The task is to pick, from 13 films with (11-20) faces, the one whose electron affinity is 4.72 eV within 0.08 eV. We work through the candidates one by one, using PBE in Quantum ESPRESSO 7.5. The table below lists the band gap of each candidate, taken from earlier calculations.

```json
[
  {"candidate": "Ga2SbP(11-20)", "crystal structure": "R3m", "film": "6.2 Å", "band gap (eV)": 0.2},
  {"candidate": "GaIn2As3(11-20)", "crystal structure": "P3m1", "film": "8.6 Å", "band gap (eV)": 0.9},
  {"candidate": "BaSr2CaO4(11-20)", "crystal structure": "–", "film": "8 Å, Ca at the surface", "band gap (eV)": 1.9},
  {"candidate": "MgZnSeS(11-20)", "crystal structure": "P3m1", "film": "4.0 Å", "band gap (eV)": 3.1},
  {"candidate": "Ga4SbAsP2(11-20)", "crystal structure": "–", "film": "8 Å, As at the surface", "band gap (eV)": 1.2},
  {"candidate": "ZnSiN2(11-20)", "crystal structure": "R3m", "film": "6.1 Å", "band gap (eV)": 1.4},
  {"candidate": "YAgF4(11-20)", "crystal structure": "R-3m", "film": "6.0 Å", "band gap (eV)": 2.6},
  {"candidate": "Si3Sn(11-20)", "crystal structure": "P3m1", "film": "6.1 Å, H-capped", "band gap (eV)": 2.0},
  {"candidate": "Hg5Te2Se2S(11-20)", "crystal structure": "R3m", "film": "9.0 Å", "band gap (eV)": 0.7},
  {"candidate": "BePdF6(11-20)", "crystal structure": "R-3", "film": "9.6 Å", "band gap (eV)": 0.4},
  {"candidate": "MgHg4S5(11-20)", "crystal structure": "R3m", "film": "8.4 Å", "band gap (eV)": 1.0},
  {"candidate": "ScAlN2(11-20)", "crystal structure": "–", "film": "9 Å, Al at the surface", "band gap (eV)": 1.0},
  {"candidate": "Al2PN(11-20)", "crystal structure": "R3m", "film": "3.5 Å", "band gap (eV)": 2.6}
]
```

A useful pattern from earlier results: among films with (11-20) faces, a larger band gap mostly comes with a smaller electron affinity. We will use this as a guide.

First up is Si3Sn(11-20), for which we obtain 3.15 eV. Since the value falls short, we look for a smaller band gap. Ga4SbAsP2(11-20) has 1.2 eV, and its result is 3.91 eV. If the band gap and the result were linked by a straight line, the target would sit at about 0.3 eV. We choose Ga2SbP(11-20), whose band gap of 0.2 eV is closest, and get 4.72 eV. This lies within the tolerance, so the search ends with this crystal.